# Selection of a crystal from crystals that contain copper by its mean nearest-neighbour distance

Sought: a crystal among 13 crystals that contain copper whose mean nearest-neighbour distance is 1.77 Å, within 0.03 Å. The mean nearest-neighbour distance is obtained with CHGNet 0.3.0 in the chgnet package, for one candidate at a time.

The following table gives the known mean atomic mass of each candidate.

```
candidate   structure  mean atomic mass (u)
Sr4MnCuO6        C2/m                  47.1
Cu5W           P6_322                  83.6
AlIn2Cu3O6       C2/m                  45.3
Cu2As2O7         C2/m                  35.4
Cu2P2O7          C2/m                  27.4
AlCu              P-1                  45.3
Ni2Cu5           C2/m                  62.2
YCoCuP2         I-4m2                  54.7
CuAu             Pmma                 130.3
CuMoF6            R-3                  34.2
LaCuO2           R-3m                  58.6
CuRh2O4        spinel                  47.6
CuRh2Se4       spinel                  83.6
```

Earlier results for crystals that contain copper show that those with a higher mean atomic mass mostly have a larger mean nearest-neighbour distance. This was used to guide the choice of candidates.

For the first candidate, Cu2P2O7, a value of 1.61 Å is found.

The last value lies below the target. Moving to a higher mean atomic mass, Cu2As2O7 (35.4 u) is calculated, and 1.75 Å is obtained.

The target of 1.77 Å is matched within the tolerance by this crystal, and the search was closed after two runs.